The task is to find the pressure at which Ni3Sn2S2 (R-3m) has a lattice parameter a of 5.224 Å, to within 0.020 Å. Calculations with PBEsol, run in GPAW, are used for this. For this question, the available settings are 0, 5, 10, 15 and 20 GPa only.

The first run, at 15 GPa, gives 5.158 Å. The value so far is too low. Since pressure usually shortens the lattice parameters, the next setting is 5 GPa, which gives 5.310 Å.

A linear estimate gives about 10.7 GPa. The next run uses the nearest available setting, 10 GPa, and yields 5.226 Å. This is within the tolerance, so the search ends.